## Finding the biaxial strain in the (001) plane that gives ZrTiPb2O6 (P4mm) a chosen volume per atom

In this part I wanted to find out at which biaxial strain in the (001) plane the volume per atom of ZrTiPb2O6 (P4mm) reaches 14.18 Å³, within 0.01 Å³. To answer this I ran calculations with PBE in Quantum ESPRESSO. The settings available to me were 0, +0.5, +1 and +1.5 %, and no others.

The first calculation was at 0 %, and the result was 14.36 Å³. The starting setting was already at the limit of the range, and the value was too high, so only one direction was left to search. The run with +0.5 % gave 14.26 Å³.

Using the last two runs for a linear estimate, I expected the target at roughly +0.90 %. At +1 %, the closest setting I had, the result was 14.21 Å³. A linear estimate from the last two runs put the target at about +1.30 %. I could not use that value exactly, so I ran +1.5 % instead and obtained 14.18 Å³. The result is within the tolerance, which ended the search after four runs.